Calculations with VASP at the LDA level were carried out candidate by candidate to find which of 13 films that contain tin has an ionisation energy of 4.69 eV within 0.10 eV. Structural relaxation preceded these calculations and was done with r2SCAN. From earlier calculations, the band gap is available for all candidates. These values are listed below.

```json
[
  {"candidate": "HfSnO4(100)", "crystal structure": "Cmmm", "film": "6.8 Å", "band gap (eV)": 1.7},
  {"candidate": "Si3Sn(110)", "crystal structure": "C2/m", "film": "11.6 Å, H-capped", "band gap (eV)": 1.1},
  {"candidate": "ZnSnAsP(010)", "crystal structure": "Cc", "film": "12.2 Å", "band gap (eV)": 0.5},
  {"candidate": "Ge2SnO6(001)", "crystal structure": "C2/c", "film": "7.9 Å", "band gap (eV)": 1.0},
  {"candidate": "Sn3TeSe2(100)", "crystal structure": "Immm", "film": "4.4 Å", "band gap (eV)": 0.7},
  {"candidate": "ZnSn2O3(100)", "crystal structure": "C2/m", "film": "4.4 Å", "band gap (eV)": 0.8},
  {"candidate": "Sr2TiSnO6(100)", "crystal structure": "I4/m", "film": "11.2 Å", "band gap (eV)": 2.7},
  {"candidate": "Rb2SnBr6(111)", "crystal structure": "Fm-3m", "film": "18.4 Å", "band gap (eV)": 1.3},
  {"candidate": "SnSiO4(110)", "crystal structure": "C222_1", "film": "15.4 Å", "band gap (eV)": 2.6},
  {"candidate": "HfSnS4(110)", "crystal structure": "Imma", "film": "10.3 Å", "band gap (eV)": 1.1},
  {"candidate": "CdSnAs2(11-20)", "crystal structure": "R-3m", "film": "4.0 Å", "band gap (eV)": 1.2},
  {"candidate": "GeSnN2(010)", "crystal structure": "Ima2", "film": "11.5 Å", "band gap (eV)": 0.6},
  {"candidate": "SnPbTe2(110)", "crystal structure": "P4/mmm", "film": "12.7 Å", "band gap (eV)": 0.7}
]
```

For films that contain tin, earlier results indicate that the ionisation energy is mostly higher where the band gap is larger. We use this to guide the choice. The first candidate is ZnSn2O3(100), with a calculated ionisation energy of 4.90 eV. Being too high, this led us to a candidate with a smaller band gap, namely Sn3TeSe2(100) (0.7 eV), for which the calculation gives 4.68 eV. This crystal is therefore the one that was looked for, and the search ends after two runs.